To find which of 11 crystals of space group I-4m2 that contain sulfur has a band gap of 0.82 eV within 0.04 eV, I calculated the band gap for one candidate at a time with LDA in FLEUR. Before these calculations, the structures had been relaxed with a different method, PBEsol. The mean atomic mass is already known for every candidate, as listed below.

| candidate | mean atomic mass (u) |
|---|---|
| Mg3SeS2 | 36 |
| Zn2HgS3 | 71 |
| La2TeSO | 91 |
| MgCd2S3 | 58 |
| ZnCd2Te2S | 96 |
| MgCd2Te2S | 89 |
| BeCd2Te2S | 87 |
| Zn2CdS3 | 57 |
| Cd3SeS2 | 80 |
| Hg3SeS2 | 124 |
| ZnCd2SeS2 | 72 |

Among crystals of space group I-4m2 that contain sulfur, a higher mean atomic mass has mostly gone together with a smaller band gap in earlier results, and we can use that to pick candidates.

The calculation for MgCd2S3, the first candidate, gives 1.50 eV. Too high. A higher mean atomic mass should help, so Cd3SeS2 is next, with a mean atomic mass of 80 u, and it gives 0.62 eV. A linear estimate from the last two results suggests a mean atomic mass of about 75 u. Among those left, ZnCd2SeS2 is closest with 72 u. Its result is 0.80 eV. So this crystal is the one, found after three runs.